## On the pressure at which Ga3InO6 (Cm) attains a prescribed volume per atom

To find the pressure that brings the volume per atom of Ga3InO6 (Cm) to 11.586 Å³ within 0.030 Å³, a series of GFN1-xTB calculations was run in tblite 0.8.0. Calculations are, however, available only at 0, 2.5, 5 and 7.5 GPa, so the answer must be drawn from these settings alone.

At 0 GPa, the calculation yields 11.853 Å³. Because pressure lowers the volume per atom, a value that is too high indicates which side of the range to explore. The next run, at 5 GPa, yields 11.380 Å³. Taking the last two results to lie on a straight line gives an estimate of about 2.8 GPa, and the run is made at the nearest available setting, 2.5 GPa. It gives 11.604 Å³. This falls within the tolerance, and the search concludes after three runs.